Strain normal to the plane of MgFeO2 (R-3m) as a function of biaxial strain in the (0001) plane

The target is a strain normal to the plane of -0.67 % ± 0.10 % for MgFeO2 (R-3m). The required biaxial strain in the (0001) plane is found from PBEsol runs in VASP 6.6.1. Calculations are available only at -1.6, -0.8, +0.8 and +1.6 %.

Starting at -0.8 % gives 0.61 %.

The value is too high. Since a crystal that is stretched in a plane usually gets thinner across it, the next setting is +1.6 %, which gives -1.24 %.

The linear estimate is about +0.86 %. Its nearest available setting, +0.8 %, returns -0.62 %.

This is within tolerance, and the search ends.